This search looks for the pressure at which the shortest interatomic distance of RuSi (CsCl type) equals 2.513 Å, to within 0.001 Å. All runs are done with PBEsol in the unnamed code. The available settings are -2, -1, 0, 0.3, 0.7, 1.5, 3, 5, 7.5 and 10 GPa, and no others can be run.

The first run, at 0.3 GPa, gives 2.519 Å. The current result is too high, and pressure usually brings the atoms closer together. The search therefore continues with 5 GPa, which gives 2.505 Å. Drawing a straight line through the last two results puts the target near 2.31 GPa. The next run is at 3 GPa, the nearest setting available, and gives 2.511 Å. The target lies between the results at 0.3 GPa and 3 GPa, so the next run is at 1.5 GPa, between them. It gives 2.516 Å. Among the available settings, none hits the target. The results for 1.5 GPa and 3 GPa bracket 2.513 Å, and these two settings are neighbours. The better of them is 3 GPa, with 2.511 Å. By linear interpolation, the target would be reached at roughly 2.40 GPa.